A crystal with a chosen formation energy among crystals of space group Ia-3

This search covers 10 crystals of space group Ia-3. The target formation energy is −0.576 eV/atom, within 0.100 eV/atom. Candidates are calculated one after the other with MACE-MPA-0 in MACE.

The candidates and their volume per atom, as known from earlier calculations, are as follows.

```
candidate  volume per atom (Å³)
Cd3P2                      24.5
Zn3P2                      18.9
La2O3                      18.5
Zn3As2                     21.4
In2S3                      23.5
Sc2O3                      12.2
Y2O3                       15.3
Mg3As2                     24.2
Ga2O3                      10.3
Al2O3                       9.0
```

For crystals of space group Ia-3, earlier results link volume per atom and formation energy. A larger volume per atom mostly comes with a higher formation energy. The choice below follows this. First candidate: Y2O3. Its formation energy comes out at −3.713 eV/atom. Below the target. Next candidate: Mg3As2, with a larger volume per atom of 24.2 Å³. Result: −0.626 eV/atom. It meets the target of −0.576 eV/atom within the tolerance. The search stops after two runs.